For MgZn6CdO8 (Cm), the question is which biaxial strain in the (001) plane brings the volume per atom to 12.212 Å³, within 0.008 Å³. This is answered by calculations with PBEsol in the unnamed plane-wave code. Runs are limited to -0.5, 0, +0.5 and +1 %, and no intermediate settings are available.

At 0 %, the starting point, the result is 12.268 Å³.

Physically, stretching a crystal usually gives it more volume. As the value so far is too high, the next run was made with -0.5 %, which yields 12.217 Å³.

This agrees with the target of 12.212 Å³ within the tolerance, and the search ends after two runs.